Aim: to find the biaxial strain in the (0001) plane at which the maximum atomic spin moment of SrMn2As2 (P-3m1) reaches 3.568 μB, within 0.007 μB. Method: PBE calculations in Quantum ESPRESSO 7.5. Only the settings -1.6, -0.8, 0, +0.8 and +1.6 % are available for the calculations.

Starting at -0.8 %, the calculation yields 3.532 μB. The value falls short of the target, and one run does not show which way to go, so -1.6 % is tried next. It gives 3.490 μB. On a linear estimate the target lies at about -0.11 %. Of the settings available, 0 % is nearest. It gives 3.569 μB. That lies within the tolerance, and no further runs are needed.

For reference, the complete set of runs is given below in the order of execution.

```
strain (%)  max. spin moment of an atom (μB)
-0.8                                   3.532
-1.6                                   3.490
0                                      3.569
```